**Finding the share of P replaced by As that gives LiZnP (half-Heusler) the wanted bulk modulus**

The goal is a bulk modulus of 60 GPa for LiZnP (half-Heusler), within 1 GPa. We vary the share of P replaced by As and calculate each setting with PBEsol in VASP 6.6.1. The workflow accepts only 0, 25, 50, 75 and 100 % as settings, so the answer has to come from this list.

The first run, at 25 %, gives 68 GPa. This is too high, and one run does not show which way to go, so we try 0 % next. It gives 71 GPa.

From the last two runs, a linear estimate gives about 92 %. The nearest setting we can use is 100 %, and it gives 60 GPa. With this result inside the tolerance, the search is complete.